### Screening films that contain hafnium by ionisation energy

Calculations with HSE06 in VASP are used to find which of 8 films that contain hafnium has an ionisation energy of 8.201 eV, within 0.100 eV. They are made for one candidate at a time. A word on the structures: they were relaxed with PBEsol before the calculations reported here. For each candidate, the band gap is already known from previous calculations, and the table below gathers them.

```
candidate        crystal structure                     film  band gap (eV)
Hf2Ti2SeO7(100)                  –   8 Å, Se at the surface          3.949
HfPtSn2Te8(110)                  –  11 Å, Hf at the surface          0.543
HfTiTeO3(001)                    –   7 Å, Te at the surface          1.105
BaHfN2(11-20)                  R3m                    9.1 Å          1.214
HfO2(001)                     Pbca                   15.1 Å          4.849
ZrHfSe4(100)                 I-4m2                    5.3 Å          1.600
HfNb2O6(001)              P4_2/mnm                    4.5 Å          2.990
HfWO4(100)                    P2_1                    9.8 Å          0.860
```

Earlier results for films that contain hafnium show that those with a larger band gap mostly have a higher ionisation energy. This guides the choice of the next candidate.

The first candidate is HfNb2O6(001), whose ionisation energy comes out as 5.561 eV. The result lies below the target. We therefore turn to a crystal with a larger band gap, namely HfO2(001) (4.849 eV), and obtain 8.230 eV. With this, the crystal that matches the target of 8.201 eV has been found.